For Ga3TeSeS (single layer), we search for the biaxial strain in its plane that yields a band gap of 1.6 eV within 0.1 eV, running r2SCAN calculations in VASP. We restrict the runs to 0, +0.75, +1.5 and +3 %, and no intermediate settings are computed.

A first run at 0 % returns 2.2 eV. With the first run at the edge of the range and its value too high, every remaining candidate lies on one side. The search turns to +1.5 % and obtains 1.9 eV. The linear estimate from the last two runs points to about +3.00 %. We run the nearest available setting, +3 %, and obtain 1.6 eV. This is within the tolerance of the target value, so the search ends.